For ScAlN2 (R-3m), we want to find the strain along [11-20] under uniaxial stress at which the maximum zone-centre phonon frequency without LO shift comes to 695 cm⁻¹, within 1 cm⁻¹. We answer this with calculations using r2SCAN in VASP 6.6.1. It helps to know from the start that runs are possible only at 0, +1, +2 and +3 % and at no setting in between.

The search starts at 0 %, where the result is 702 cm⁻¹.

With +2 %, the next run gives 695 cm⁻¹. We chose this setting because the first run, made at one end of the range, gave a value that was too high, which leaves only the settings on one side.

This is close enough to the target of 695 cm⁻¹, so the search ends after two runs.